**Crystals that contain arsenic: looking for a chosen band gap**

I look for a band gap of 2.868 eV, within 0.200 eV, among 9 crystals that contain arsenic. The calculations are done with r2SCAN0 in the unnamed code, one crystal at a time. I should add that the structures themselves were relaxed earlier with PBEsol, not with the method used for these values.

The following table gives the mean atomic mass of the candidates, which is known beforehand.

| candidate | mean atomic mass (u) |
|---|---|
| Al2Ga4As3P3 (Pm) | 54.21 |
| InAs (zinc blende) | 94.87 |
| Li3AsO4 (Pmn2_1) | 19.97 |
| Ga3In2As5 (R3m) | 81.34 |
| AlAs (zinc blende) | 50.95 |
| Cu6Hg3As4S12 (R3) | 66.70 |
| In5As4P (I-4) | 90.48 |
| Li6AsPO8 (Pm) | 17.22 |
| GaAs (zinc blende) | 72.32 |

Among crystals that contain arsenic, a higher mean atomic mass has mostly gone with a smaller band gap in earlier results, so I let that steer the search. I start with InAs, whose band gap comes out at 1.263 eV. The value falls short, so I look for a lower mean atomic mass and pick Ga3In2As5, at 81.34 u. Its result is 1.448 eV. That is too low, so I turn to a crystal with a lower mean atomic mass: Cu6Hg3As4S12, at 66.70 u. It gives 2.171 eV. A straight line through the last two results puts the target at a mean atomic mass of about 52.59 u. Of the crystals left, Al2Ga4As3P3 comes nearest, at 54.21 u, and it gives 2.745 eV. This is near enough to 2.868 eV, and I take this crystal as the one sought.